# Looking through crystals of space group P4/mmm for the shear modulus we are after

The goal is a shear modulus of 111.89 GPa, within 4.00 GPa. The candidates are 14 crystals of space group P4/mmm. We compute them one by one using r2SCAN in VASP.

From earlier calculations, we already know the formation energy of each candidate. Here they are.

| candidate | formation energy (eV/atom) |
|---|---|
| HfTiN2 | -1.955 |
| GaPd5P | -0.587 |
| ZrTiPb2O6 | -2.621 |
| Sn3PbSeS3 | -0.442 |
| CaCdO2 | -2.271 |
| CsMg4As2P | -0.826 |
| KLaZr2O6 | -3.537 |
| KMg4As2P | -0.791 |
| RbMg4As2P | -0.806 |
| BaNbPO2 | -2.086 |
| KLaTi2O6 | -3.400 |
| CsGeI2Br | -1.136 |
| KHf2BiO6 | -2.902 |
| Al4GaIr5 | -0.938 |

We can lean on earlier results for crystals of space group P4/mmm. In those, the shear modulus is mostly lower where the formation energy is higher. So we pick candidates with that in mind.

1. Take CaCdO2 first. It gives 69.58 GPa.
2. The value is below the target. Next comes a crystal with a lower formation energy: KLaTi2O6, at -3.400 eV/atom. Its result is 111.08 GPa.

That result falls inside the tolerance. The search ends here with this crystal, after two runs.